Search over share of Bi replaced by Sb for a target volume per atom of LaPtBi (half-Heusler)

This search looked for the share of Bi replaced by Sb that brought the volume per atom of LaPtBi (half-Heusler) to 26.20 Å³, within 0.07 Å³, using MACE-MPA-0+D3(BJ) calculations in MACE. Only 0, 25, 50, 75 and 100 % were available as settings for the runs.

The starting point was 25 %, where the value came out as 26.58 Å³. The value was above the target. With only one run the direction was unknown, so a second run followed at 75 %, giving 25.89 Å³. From the last two runs, a linear estimate placed the target near 53 %. The closest setting that could be used was 50 %, where the value was 26.23 Å³. The result matched the target of 26.20 Å³ within the tolerance, and no further runs were made.